At which pressure does the mean nearest-neighbour distance of ZnHgS2 (P3m1) come to 2.3449 Å, within 0.0030 Å? This is determined here by calculations with Stillinger-Weber, carried out in LAMMPS. Only the settings 0, 2, 4, 6 and 8 GPa were available for the runs.

The search begins at 0 GPa, with a result of 2.4043 Å. At this point the result is too high. It is known that pressure usually brings the atoms closer together. This points the search toward 2 GPa, where the value is 2.3885 Å. A straight line through the last two runs reaches the target at about 7.5 GPa. The nearest available setting is 8 GPa, which gives 2.3467 Å. At 8 GPa, the calculation gives 2.3467 Å, which meets the target of 2.3449 Å. In total, three runs were needed.